Here we search for the pressure that gives TiAlCu2 (Heusler) a volume per atom of 12.0 Å³, with a tolerance of 0.1 Å³, by running PET-OMAD-S calculations in UPET. Runs are available at 0, 4, 8 and 16 GPa and at no other settings.

The first run, at 0 GPa, gives 13.2 Å³.

The result is too high, and pressure lowers the volume per atom. Following that, we choose 4 GPa for the next run and obtain 12.8 Å³.

We are closer but not there yet. A run further on, at 8 GPa, gives 12.5 Å³.

The straight line through our last two points crosses the target near 14.7 GPa. Running at 16 GPa, the closest setting, gives 12.0 Å³.

That result is close enough to 12.0 Å³, and we can stop.